One at a time, 9 crystals of space group R3 are calculated with PBE in Quantum ESPRESSO until one has a minimum direct gap of 1.18 eV, within 0.20 eV.

Earlier calculations give the formation energy of each candidate, as listed below.

| candidate | formation energy (eV/atom) |
|---|---|
| Si3Ge | 0.025 |
| Nb2PbO6 | -2.393 |
| Sc2GaInS6 | -1.168 |
| NbCuWO6 | -1.975 |
| Na2TiWO6 | -2.396 |
| LiNbWO6 | -2.365 |
| Y2ScAlO6 | -3.309 |
| LaLuAl2O6 | -3.264 |
| LaYCr2O6 | -2.757 |

For crystals of space group R3, earlier results link a higher formation energy with a smaller minimum direct gap in most cases. That trend steers the choice of candidate.

The first candidate is LiNbWO6, with a minimum direct gap of 2.92 eV. Above the target, so the search moves to a higher formation energy. Sc2GaInS6, with -1.168 eV/atom, gives 1.05 eV. This is the crystal that was looked for, so the search ends here.